We determine the pressure at which the volume per atom of Si7Ge8Sn (P-4m2) reaches 21.37 Å³ within 0.08 Å³, using PBE calculations in GPAW. We considered exclusively the values 0, 2, 4 and 6 GPa.

We start at 0 GPa and obtain 22.95 Å³. Because pressure lowers the volume per atom, a result that is too high points to 4 GPa as the next setting. This run gives 21.82 Å³. From a straight line through the two latest results, the target lies near 5.6 GPa. We use 6 GPa, the closest setting, and obtain 21.35 Å³. This lies within the tolerance of the target, so the search ends after three runs.